### Searching among films that contain silicon for a crystal with a set work function

I search 13 films that contain silicon for a work function of 4.50 eV, within 0.05 eV, calculating each candidate in turn with PBEsol in GPAW 26.7.0. From earlier calculations I already have the mean nearest-neighbour distance for every candidate:

| candidate | crystal structure | film | mean nearest-neighbour distance (Å) |
|---|---|---|---|
| TaSiGe(0001) | – | 9 Å, Si at the surface | 2.580 |
| IrRuSi4(11-20) | R-3m | 5.7 Å | 2.405 |
| TaVSi4(0001) | – | 8 Å, Ta at the surface | 2.505 |
| TaSi2(0001) | – | 9 Å, Ta at the surface | 2.578 |
| ScNbSi4(110) | F222 | 4.2 Å | 2.511 |
| Si2C(001) | Fd-3m | 8.1 Å | 2.006 |
| SrSi2(11-20) | CdI2 type | 5.9 Å | 2.698 |
| CoPtSiGe(110) | P4mm | 7.0 Å | 2.349 |
| Ti2ZnSi(110) | Pmmm | 8.9 Å | 2.619 |
| Zr3Ru2MoSi3(010) | Amm2 | 17.7 Å | 2.554 |
| TiAlSi(001) | – | 7 Å, Al at the surface | 2.538 |
| W2MoSi6(100) | C2/m | 11.8 Å | 2.499 |
| CaSi(001) | Cmcm | 7.7 Å | 2.728 |

Earlier results for films that contain silicon show that those with a larger mean nearest-neighbour distance mostly have a smaller value of work function. I use this to choose the next candidate.

1. I start with IrRuSi4(11-20), which gives 4.84 eV.
2. That is too high, so I take a crystal with a larger mean nearest-neighbour distance next: TiAlSi(001), whose mean nearest-neighbour distance is 2.538 Å. It gives 4.50 eV.

That matches the target of 4.50 eV within the tolerance, and I stop after two runs.